Candidates for a given Debye temperature from crystals that contain indium

The question is which of 13 crystals that contain indium has a Debye temperature of 218.5 K, within 8.0 K. The Debye temperature is calculated one candidate at a time with GFN1-xTB in tblite 0.8.0. Below, the candidates are listed with their known mean atomic mass.

\begin{tabular}{lrr}
\hline
candidate & structure & mean atomic mass (u) \\
\hline
Al5InAs4P2 & Pmm2 & 50.9 \\
In6SbAs2P3 & P31m & 87.8 \\
Al4GaInB2P8 & Pm & 35.1 \\
In5As2P3 & I-4m2 & 81.7 \\
Ga6In2SbAsP6 & P1 & 64.4 \\
Ga4InAs2P3 & Cm & 63.6 \\
Al5InP6 & Cm & 36.3 \\
Ga5InAs3P3 & Cm & 65.1 \\
In8As5P3 & P2 & 86.6 \\
Al3GaIn2P6 & Cm & 47.2 \\
In4As2PN & I-4 & 81.8 \\
In7As3P4 & R3m & 82.3 \\
Al4GaIn3As2P6 & Cm & 53.6 \\
\hline
\end{tabular}

Within crystals that contain indium, the mean atomic masses and Debye temperatures from earlier results mostly move in opposite directions. A higher mean atomic mass thus points to a lower Debye temperature. This guides which candidate is tried next.

The calculation for Ga4InAs2P3 comes first. It yields 319.3 K.

This is too high. A crystal with a higher mean atomic mass is next: In8As5P3, with 86.6 u. It gives 204.3 K.

The target is estimated at a mean atomic mass of about 83.8 u by a straight line through the last two points, and In7As3P4, with 82.3 u, is the closest remaining choice. It gives 221.8 K.

This crystal fulfils the target of 218.5 K. The search is complete.